The question for this entry: at which pressure does the density of states near the Fermi level of Y (hcp) reach 1.854 states/eV per atom, within 0.004 states/eV per atom? We answer it with SCAN calculations in GPAW. Runs are possible only at 0, 1, 2 and 4 GPa.

At 0 GPa the result is 1.881 states/eV per atom.

With the first run at an end of the range and its value too high, there is just one side left to search. Next in line is 1 GPa, giving 1.851 states/eV per atom.

That is close enough to 1.854 states/eV per atom to count, so the search ends after two runs.

The setting that would give exactly 1.854 states/eV per atom lies, by interpolation, near 0.90 GPa.